### Search among crystals of four elements for a crystal with the wanted volume per atom

Candidates come from a set of 15 crystals of four elements, and PET-MAD-S 1.6 calculations in UPET 0.3.1 give the volume per atom of each in turn until one reaches 14.5 Å³, within 0.7 Å³.

For all candidates, the mean atomic mass is available beforehand, as listed below.

```
candidate     structure  mean atomic mass (u)
ZrHf2NbN4         P-6m2                 74.64
Cu2HgGeTe4         Aem2                113.84
NbVCN             P-6m2                 42.47
KAs4IO6          P6/mmm                 46.81
GaInSbP      I2_12_12_1                 84.32
ZrTaWSi6             P2                 69.39
CaZrSi2Sb2         Imm2                 71.83
TiNbInC           P-6m2                 66.90
RbLiNb2Se6          R32                 75.20
AlIn2SbAs2         Imm2                 88.04
Cs3Bi2AsF18         P-3                 51.40
TiTaNb5N7          I4mm                 56.53
GaIn4Sb3P2           Cm                 95.62
Ti4PdPt3Ge4       P-43m                 97.80
BaHfSiCl            R3m                 94.84
```

The search draws on earlier results for crystals of four elements, which show that a higher mean atomic mass mostly comes with a larger volume per atom.

A calculation on Cu2HgGeTe4 opens the search and returns 29.1 Å³.

This is too high, so the next candidate has a lower mean atomic mass: ZrTaWSi6, at 69.39 u. It gives 14.6 Å³.

With this result, the crystal matches the target, and the search finishes.